## Finding the biaxial strain in the (0001) plane that gives Al2O3 (R-3) a desired band gap

The question addressed here is at which biaxial strain in the (0001) plane the band gap of Al2O3 (R-3) reaches 6.2 eV, within 0.1 eV, and it is answered by PBEsol calculations in SIESTA. Calculations are available only at -4.5, -3, -1.5 and 0 %, so the answer can be given only in terms of these settings.

A first calculation at 0 % gives a value of 5.7 eV.

The opening run used a setting at the limit of the range, and its value turned out to be too low. This left only one side of the range open, so the search moved on to -3 %, where the value was 6.2 eV. This lies within the tolerance of the target, and the search therefore ends here.